# Finding the pressure that gives TiN (rock salt) a target mean nearest-neighbour distance

We want the pressure at which TiN (rock salt) has a mean nearest-neighbour distance of 2.0626 Å, give or take 0.0010 Å. The runs below use LDA in CP2K 2026.2. For this one, runs can be done at 0, 3, 6, 9 and 12 GPa and nowhere in between.

I started at 0 GPa, which gives 2.0859 Å. At this point the result is too high. The physics helps here: pressure usually brings the atoms closer together. So 6 GPa is the sensible next step, and it returns 2.0736 Å. Drawing a straight line through the last two points puts the target near 11.4 GPa. The closest setting I can use is 12 GPa, and it gives 2.0621 Å. The result is within the tolerance around the target, which ends the search after three runs.